I wanted to find out which of 11 crystals that contain selenium had an effective hole mass of 0.53 mₑ, within 0.01 mₑ. The candidates were calculated one at a time with r2SCAN+D3(BJ) in VASP. All crystals had first been relaxed with r2SCAN, and these structures were then used for the calculations. The following table gives the minimum direct gap of the candidates, which had been calculated earlier.

| candidate | structure | minimum direct gap (eV) |
|---|---|---|
| RbBSe3 | P2_1/c | 2.0 |
| Ge4Se7S | C2 | 2.3 |
| Cd5Te2SeS2 | R3m | 0.4 |
| Zn5PbSe6 | P3m1 | 1.3 |
| Cd3HgSe2S2 | Pmm2 | 0.7 |
| Cd5Te4Se | I-4 | 1.1 |
| Zn2Cd2SeS3 | R3m | 1.0 |
| LuAgSeS | I4_1md | 2.2 |
| Zn3HgSe2S2 | Pmm2 | 1.1 |
| Be2SeS | I-42d | 3.3 |
| Cd4TeSe2S | Pmm2 | 0.8 |

Since earlier results for crystals that contain selenium mostly paired a larger minimum direct gap with a larger effective hole mass, this was used to decide which candidate to try.

The first candidate was Be2SeS, with a calculated effective hole mass of 0.57 mₑ. Because the result was too high, the search turned to a smaller minimum direct gap. Ge4Se7S, with a minimum direct gap of 2.3 eV, gave 0.54 mₑ. The result was within the tolerance, so this crystal was the one looked for.